# Finding a target effective hole mass among crystals that contain tellurium

The aim is to find, among 13 crystals that contain tellurium, one with an effective hole mass of 0.400 mₑ, to within 0.030 mₑ. Candidates are calculated one after another with GLLB-SC, using GPAW. The crystal structures were relaxed beforehand with PBE, a different method from the one used for these values.

The band gap of each candidate is known from earlier calculations:

```
candidate       structure  band gap (eV)
MgBeCd2Te4             Cm            2.3
Li2GeTeO6              R3            3.4
SnPbTeS               R3m            0.7
MgCd2HgTe4             Cm            1.3
CdPbTeSe             Pmm2            1.1
Mg2TeSe            P4/mmm            2.3
Mg3Te2Se           P6_3mc            3.9
Ge4SnTe4S              Cm            0.7
MgCd2TeSe2           P3m1            1.6
Cd6Te3Se2S             Cm            0.9
KNaTe2H2               Pm            4.5
Pb8Te3Se4S           P3m1            1.8
Mg3Zn2CdHg2Te8         C2            1.8
```

To choose among the candidates, we use what earlier results show for crystals that contain tellurium: a larger band gap mostly comes with a larger effective hole mass.

Candidate 1 is Cd6Te3Se2S. The calculation gives 0.239 mₑ. Since the value lies below the target, we take MgCd2HgTe4, whose band gap is larger at 1.3 eV. Its result is 0.222 mₑ. The result for MgCd2HgTe4 moved away from the target, against the rule of thumb. So band gap alone does not settle it, and the search goes on. Since the value lies below the target, we take MgCd2TeSe2, whose band gap is larger at 1.6 eV. Its result is 0.390 mₑ. Since this lies within the tolerance, the search ends with this crystal.